This entry tracks the search for the biaxial strain in the (001) plane that brings the density of Ba2CoWO6 (Fm-3m) to 7.792 g/cm³, within 0.010 g/cm³, using PBEsol calculations in VASP. We only have calculations at -1.5, -0.75, 0, +0.75 and +1.5 %, so those are the settings to choose from.

We start at -1.5 %, which gives 7.986 g/cm³.
The value so far is too high. Since stretching a crystal usually lowers its density, the next setting to try is 0 %, which gives 7.895 g/cm³.
A straight line through the last two runs reaches the target at about +1.70 %. The nearest available setting is +1.5 %, which gives 7.795 g/cm³.
That counts as a match for the target, and the search ends here after three runs.